I looked for a crystal among 12 films that contain gallium with an ionisation energy of 5.186 eV, give or take 0.070 eV. Each candidate was calculated in turn with r2SCAN in the unnamed code. Earlier calculations already give the mean nearest-neighbour distance for all candidates. Here they are:

| candidate | crystal structure | film | mean nearest-neighbour distance (Å) |
|---|---|---|---|
| MgGa2SiN4(100) | I-42m | 9.1 Å | 1.815 |
| AlGa2In3P6(100) | C2 | 6.0 Å | 2.387 |
| Ga4CdBi4S(010) | R3m | 8.9 Å | 2.625 |
| Al2GaIn2P5(11-20) | R3m | 8.0 Å | 2.374 |
| GaBi(110) | – | 11 Å, Bi at the surface | 2.734 |
| AlGaO3(100) | C2/m | 6.0 Å | 1.805 |
| AgGaS2(110) | I-42d | 14.0 Å | 2.319 |
| GaIn2AsP2(010) | Cc | 12.3 Å | 2.434 |
| GaInSb2(100) | Pmn2_1 | 6.7 Å | 2.696 |
| GaIn2As3(11-20) | P3m1 | 8.5 Å | 2.530 |
| GaInAs2(11-20) | P3m1 | 6.2 Å | 2.505 |
| Ga2In3As3P2(11-20) | R3m | 6.2 Å | 2.469 |

For films that contain gallium, earlier results point to a pattern: a larger mean nearest-neighbour distance usually comes with a lower ionisation energy. That is what I went by here.

I began with Ga2In3As3P2(11-20) and got 5.307 eV. Too high. I moved to GaInAs2(11-20), whose mean nearest-neighbour distance is larger at 2.505 Å, and got 5.484 eV. GaInAs2(11-20) did not follow the rule of thumb and moved away from the target, so mean nearest-neighbour distance alone does not decide it. The search goes on. To bring the value down I chose Ga4CdBi4S(010), with a larger mean nearest-neighbour distance (2.625 Å). It gives 4.514 eV. A straight line through the last two results puts the target at a mean nearest-neighbour distance of about 2.542 Å. The nearest candidate left is GaIn2As3(11-20) (2.530 Å), and it gives 5.175 eV. That is close enough to 5.186 eV, so the search ends with this crystal.